**ZrB2 (P6/mmm): the share of Zr replaced by Sc required for a specified Grüneisen parameter**

We searched for the share of Zr replaced by Sc that brought the Grüneisen parameter of ZrB2 (P6/mmm) to 1.283, within 0.005, using PBEsol calculations performed with Quantum ESPRESSO 7.5. The grid of settings comprised 0, 33.3, 66.7 and 100 % only.

The initial setting was 66.7 %, giving 1.256. As the first result lay below the target and its dependence on the setting was not yet known, the next run was made at 33.3 %. This gave 1.283. This met the target: at 33.3 %, the value was 1.283, after two runs in total.